This search looks for the pressure at which the volume per atom of Lu3YNi4Sb4 (P-43m) comes to 19.70 Å³, within 0.09 Å³. Each run uses MACE-MPA-0 in MACE. Only the values 0, 3, 6, 9 and 12 GPa can be sampled in the calculations.

A first run at 0 GPa yields 20.71 Å³.

The value so far is too high. We know that pressure lowers the volume per atom. The next run therefore used 6 GPa. It gave 19.69 Å³.

This meets the target of 19.70 Å³ within the tolerance. The search ends.

Interpolation between the runs gives about 5.94 GPa for a value of exactly 19.70 Å³.